The question is which of 9 crystals of space group P3m1 that contain nitrogen has an effective electron mass of 0.401 mₑ to within 0.010 mₑ. The effective electron mass is obtained candidate by candidate from LAK calculations in VASP. The crystal structures had been relaxed beforehand with a different method, PBEsol.

The following table gives the minimum direct gap of every candidate, as found in earlier calculations.

| candidate | minimum direct gap (eV) |
|---|---|
| MgGePN | 2.743 |
| Y2GaN3 | 2.101 |
| ScAlGaN3 | 2.726 |
| YScGaN3 | 2.426 |
| Al7GaN8 | 4.504 |
| Al7BN8 | 4.764 |
| AlBN2 | 5.939 |
| Al2GaInN4 | 2.000 |
| InBN2 | 1.331 |

Since earlier results for crystals of space group P3m1 that contain nitrogen show that a larger minimum direct gap mostly comes with a larger effective electron mass, we choose the next candidate with this in mind. MgGePN is calculated first, and its effective electron mass is 0.336 mₑ. The value is too low. A larger minimum direct gap should help, so we take Al7BN8, whose minimum direct gap is 4.764 eV, and obtain 0.398 mₑ. This crystal satisfies the target of 0.401 mₑ, which ends the search.